Using the thickness of a film with (11-20) faces to bring the density of states near the Fermi level of AgW2 (CdI2 type) to a wanted value

The task in this exercise is to find the thickness of a film with (11-20) faces that brings the density of states near the Fermi level of AgW2 (CdI2 type) to 0.950 states/eV per atom, to within 0.006 states/eV per atom, using PBE as implemented in Quantum ESPRESSO. Calculations are available only at the following settings: 4.6, 6.9, 9.3 and 11.6 Å.

A first calculation at 4.6 Å returns 0.964 states/eV per atom. Our first choice was an extreme setting, and it produced a value that is too high. Only one side of the range is left to search. Running 6.9 Å gives 0.946 states/eV per atom. With this result inside the tolerance, the search ends after two runs.